We want to find, among 12 crystals that contain magnesium, a crystal with a maximum zone-centre phonon frequency without LO shift of 624.5 cm⁻¹, allowing 20.0 cm⁻¹ either way. The maximum zone-centre phonon frequency without LO shift is calculated one candidate after another with PBEsol in VASP.

For each candidate, the mean nearest-neighbour distance has been calculated before, and we gather these values in the table below.

| candidate | mean nearest-neighbour distance (Å) |
|---|---|
| Mg4ZnSnO6 (P-3m1) | 2.15 |
| MgZnPF (P-6m2) | 2.27 |
| MgGeO3 (R-3) | 1.90 |
| MgW2O6 (P-31m) | 1.99 |
| MgTe2 (Pa-3) | 2.82 |
| CaMgAsBr (Pmm2) | 2.67 |
| Mg7ZnS8 (Cmmm) | 2.56 |
| LaMg2SbO6 (R-3) | 2.05 |
| Li2Mg2CO (R3m) | 2.15 |
| MgZn2CdS4 (Pm) | 2.36 |
| Ca2MgSe3 (P-3m1) | 2.84 |
| MgAg2C2O6 (R-3) | 1.56 |

Earlier results for crystals that contain magnesium show that mean nearest-neighbour distance and maximum zone-centre phonon frequency without LO shift mostly move in opposite directions, so that a larger mean nearest-neighbour distance tends to go with a smaller value of maximum zone-centre phonon frequency without LO shift. We use this to guide the choice among the candidates.

First we calculate MgZnPF and obtain a maximum zone-centre phonon frequency without LO shift of 376.5 cm⁻¹.

We are below the target and therefore move to a smaller mean nearest-neighbour distance. For MgGeO3, at 1.90 Å, we find 686.4 cm⁻¹.

From a linear estimate through the last two results, the target should lie at a mean nearest-neighbour distance near 1.97 Å. Of the candidates still open, MgW2O6 at 1.99 Å is nearest. It gives 724.1 cm⁻¹.

With MgW2O6 the value moved the wrong way, which shows that the mean nearest-neighbour distance is not the only thing that matters. We carry on. We are above the target and therefore move to a larger mean nearest-neighbour distance. For Mg4ZnSnO6, at 2.15 Å, we find 631.5 cm⁻¹.

So the answer is Mg4ZnSnO6, with 631.5 cm⁻¹, found after four runs.